Locating the strain along [001] under uniaxial stress at which YSc2InN4 (P2/m) attains a prescribed transverse strain

Calculations with PET-MAD-S 1.6 in UPET are used to determine the strain along [001] under uniaxial stress at which YSc2InN4 (P2/m) attains a transverse strain of 0.222 %, to within 0.020 %. Only the settings -1, -0.5, +0.5 and +1 % are open to calculation, which means that the value in question has to be located within this fixed set.

Starting at +0.5 %, one obtains -0.112 %. It is known that a crystal that is stretched in one direction usually shrinks across it. With the current value too low, this fixes the side on which the search must continue, and the run with -1 % returned 0.216 %. This lies within the tolerance, and the search ends here.